Which of 16 crystals that contain oxygen has a minimum direct gap of 5.086 eV, within 0.200 eV? The minimum direct gap is calculated for one candidate at a time with mBJ in VASP. Before these calculations, all structures were relaxed with PBE.

Known values of mean atomic mass for the candidates:

```
candidate,mean atomic mass (u)
HfTiSi2O8 (I-4m2),34.2
Ba2TiPbO6 (Fm-3m),62.6
AlInO3 (C2/m),38.0
TiSiPb2O6 (P4/mmm),58.6
ZnSO4 (Pnma),26.9
TiO2 (rutile),26.6
AgReO4 (I4_1/a),59.7
HfSnO4 (P2/c),60.2
Zn2PbO4 (spinel),57.4
SnO2 (C2/c),50.2
HfPbO3 (P4mm),86.7
GeCO4 (C2),24.8
K2MgSnO4 (F-43m),35.7
ZrSiO4 (P-42_1m),30.6
Ba2SrTi2SnO9 (Cmmm),48.0
ScGaSi2O7 (C2),25.7
```

The choice follows a trend seen in earlier results for crystals that contain oxygen: where the mean atomic mass is higher, the minimum direct gap is mostly smaller.

Starting with Ba2TiPbO6 gives a minimum direct gap of 1.757 eV. Too low. The next choice is GeCO4, whose mean atomic mass is lower at 24.8 u. It yields 4.947 eV. It matches the target of 5.086 eV. Search complete after two runs.